We determine the biaxial strain in the (111) plane at which the density of Ta (bcc) reaches 16.777 g/cm³, within 0.010 g/cm³, using EAM calculations in LAMMPS 22 Jul 2025. Calculations are available only at -0.5, 0, +0.5 and +1 %.

A first run at 0 % returns 16.682 g/cm³. The value so far is too low. Since stretching a crystal usually lowers its density, the next run used −0.5 %, which gave 16.783 g/cm³. This result lies within the tolerance, which ends the search after two runs. Between the runs, interpolation gives about −0.470 % for a value of exactly 16.777 g/cm³.